Among 13 crystals of space group I4/mmm, we looked for a longitudinal speed of sound of 7.031 km/s, within 0.200 km/s. The longitudinal speed of sound was computed with PBE in VASP for one candidate at a time. For each candidate, the mean nearest-neighbour distance is known from earlier calculations, as shown in the following table.

```
candidate	mean nearest-neighbour distance (Å)
WSi2	2.6134
TaW2	2.7702
Zr2HfN3	2.2566
PtBi2	2.9970
Ba2ZrO4	2.2788
Sr4As2O	2.7573
Sr4Sb2O	2.8716
CsRb3I2Br2	3.6340
Mn	2.5111
Ni2Pd	2.5157
MnSi2	2.4268
Sn4PbSe5	3.0141
Ba2SnO4	2.2634
```

For crystals of space group I4/mmm, earlier results show that the longitudinal speed of sound is mostly lower where the mean nearest-neighbour distance is larger. The search made use of this. The first candidate is Mn. Its longitudinal speed of sound is 5.825 km/s. The value is too low. The next candidate, Zr2HfN3, has a smaller mean nearest-neighbour distance of 2.2566 Å and gives 7.022 km/s. The result is within the tolerance, so the search ends with this crystal after two runs.